Effect of biaxial strain in the (10-10) plane on the volume per atom of Zn5CdSeS5 (P3m1)

This section determines the biaxial strain in the (10-10) plane at which Zn5CdSeS5 (P3m1) has a volume per atom of 21.27 Å³, within 0.04 Å³, using PBE in VASP. Runs are restricted to -1.6, -0.8, 0, +0.8 and +1.6 %, and no intermediate settings can be computed.

The first run, at 0 %, gives 21.68 Å³.

Because stretching a crystal usually gives it more volume, a value that is too high calls for a move toward -1.6 %. The run there gives 21.28 Å³. With this, the search is complete after two runs.